We want to find the pressure that brings the lattice parameter a of HfTiS4 (P-4m2) to 4.150 Å, give or take 0.008 Å, using PBE in the unnamed code. Runs can be done at 0, 4, 8, 12 and 16 GPa, but not at any setting in between or beyond.

At 0 GPa, the first result is 4.307 Å. The value we have is too high, and we know that pressure usually shortens the lattice parameters. That points us to 8 GPa. This run gives 4.216 Å. A linear estimate from the last two runs points to about 13.8 GPa. We use 12 GPa, the nearest setting we can run, and obtain 4.179 Å. A straight line through the last two runs reaches the target at about 15.1 GPa. The nearest available setting is 16 GPa, which gives 4.145 Å. That falls close enough to 4.150 Å, and the search is done.